## Which strain along [001] under uniaxial stress brings the birefringence of Ba2MgWO6 (Fm-3m) to a set value

At which strain along [001] under uniaxial stress does Ba2MgWO6 (Fm-3m) have a birefringence of -0.009, within 0.001? To find out, we run PBE calculations in VASP 6.6.1 at several settings. Here the available settings are -4.5, -3, -1.5 and 0 %, and results exist for no others.

Starting at 0 %, the result is 0.000. We started at one end of the available settings, and the value there is too high. Only the settings on the opposite side can help, so the next run uses -1.5 % and yields -0.004. A straight line through the last two runs reaches the target at about -3.4 %. The nearest available setting is -3 %, which gives -0.009. Since this lies within the tolerance of the target value, we stop here, having made three runs in total.